### Finding the biaxial strain in the (0001) plane at which CrSi2 (P6_422) reaches a target volume per atom

To find the biaxial strain in the (0001) plane that brings the volume per atom of CrSi2 (P6_422) to 11.36 Å³ (tolerance 0.02 Å³), we ran a series of PBEsol calculations in VASP. Within this study, runs can be made at -2.25, -1.5, -0.75 and 0 % and at no other setting.

At -2.25 %, the initial calculation yields 11.23 Å³.

At this stage the result was too low. It is known that stretching a crystal usually gives it more volume, so -0.75 % was chosen next, giving 11.48 Å³.

Linear estimation from the last two results places the target near -1.47 %, so we ran -1.5 %, which yields 11.36 Å³.

Since this result is within the tolerance, no further runs were needed. In total, the search took three runs.